We look among 12 crystals that contain lithium for one whose minimum direct gap equals 12.3 eV to within 0.4 eV. Each candidate in turn receives a G0W0@PBE calculation in VASP 6.6.1. The geometries rest on PBEsol, with which we relax each crystal before the calculations reported here. The following table lists the mean atomic mass of each candidate, which is known beforehand.

| candidate | mean atomic mass (u) |
|---|---|
| LiAlF4 (Cmmm) | 18.32 |
| LiSbSe2 (R-3m) | 71.66 |
| CsLiTa2O6 (Pmm2) | 59.77 |
| KLiTe (P4/nmm) | 57.88 |
| KLiSe (P4/nmm) | 41.67 |
| NaLiBi2O6 (R32) | 54.39 |
| Li2HfPbSe4 (Pmm2) | 89.43 |
| LiZnAs (half-Heusler) | 49.08 |
| LiYSe2 (R-3m) | 63.45 |
| LiBr (rock salt) | 43.42 |
| LiMgF3 (cubic perovskite) | 17.65 |
| BaLi2Se2 (I4/mmm) | 61.83 |

The choice of the next candidate follows a trend seen in earlier results for crystals that contain lithium: a higher mean atomic mass mostly comes with a smaller minimum direct gap.

The first candidate is Li2HfPbSe4, and its minimum direct gap comes out as 1.3 eV. The value lies below the target. We therefore choose LiAlF4, with a lower mean atomic mass of 18.32 u, and obtain 12.1 eV. This is the crystal the search looks for, and the search ends after two runs.